### Finding a crystal with a chosen band gap among crystals that contain gallium

Which of these 10 crystals that contain gallium has a band gap of 0.91 eV, within 0.06 eV? We calculate the band gap with HSE06@PBE in GPAW, one candidate at a time. The crystal structures were relaxed beforehand with a different method, r2SCAN+D3(BJ).

The mean atomic mass of all candidates is known beforehand and is given in the table.

```
candidate           mean atomic mass (u)
GaS (P6_3mc)                        50.9
Ga2SeS (P6_3mc)                     62.6
GaN5O14 (I-4)                       18.2
Ga4TeSe3 (P2/m)                     80.4
GaS (P6_3/mmc)                      50.9
GaInSeS (R3m)                       73.9
Ga6In2Se5S3 (P3m1)                  71.2
Ga8Te4Se3S (P3m1)                   83.6
GaSe (P-6m2)                        74.3
GaSe (R3m)                          74.3
```

The search is guided by a trend seen in earlier results for crystals that contain gallium, where a higher mean atomic mass mostly goes with a smaller band gap.

We start with GaS (P6_3/mmc). Its band gap is 2.31 eV.

Since we are above the target, we move to a higher mean atomic mass. The candidate is Ga8Te4Se3S (83.6 u), and it gives 0.77 eV.

The linear estimate gives a mean atomic mass of about 80.6 u. The nearest candidate left is Ga4TeSe3, whose mean atomic mass is 80.4 u, and its result is 1.38 eV.

After three runs, the search ends without a match. The results so far, together with the rule that guided the search, place the wanted crystal at a mean atomic mass between 80.4 u and 83.6 u, but none of the untried candidates falls in that range. The closest result was that of Ga8Te4Se3S, at 0.77 eV.